### A wanted surface energy among films that contain molybdenum: work so far

I have 10 films that contain molybdenum to choose from, and I want one with a surface energy of 3.150 J/m² within 0.090 J/m². I compute the surface energy for one candidate at a time, with LDA in VASP. The table below gives the mean nearest-neighbour distance of each candidate, as known from earlier calculations.

```
candidate       crystal structure    film  mean nearest-neighbour distance (Å)
MoN(10-10)              NiAs type  10.0 Å                                2.102
TaWMo(100)                   Fmm2   4.7 Å                                2.518
MoSi2(0001)                P6_222  13.1 Å                                2.489
TiMoSi2(010)               P2_1/m   5.9 Å                                2.423
CaMoS2Cl(100)               I-4m2   5.7 Å                                2.397
TaMo4(010)                   Fmmm   8.9 Å                                2.664
ZrMo2N3(10-10)             P6_322  13.0 Å                                2.125
MoSnO4(100)                  Cmmm   6.6 Å                                1.966
W2MoSi5Ge(010)               Fmm2  13.6 Å                                2.533
WMoSi4(100)                  C2/m  11.7 Å                                2.537
```

Earlier results for films that contain molybdenum indicate that the surface energy tends to be higher when the mean nearest-neighbour distance is larger, so I chose candidates with this in mind.

First I calculated CaMoS2Cl(100), and the surface energy is 0.701 J/m². Since the result is too low, I moved to TaMo4(010), whose mean nearest-neighbour distance is larger at 2.664 Å. The result is 3.121 J/m². With 3.121 J/m² for TaMo4(010), the target of 3.150 J/m² is met. In all I made two runs.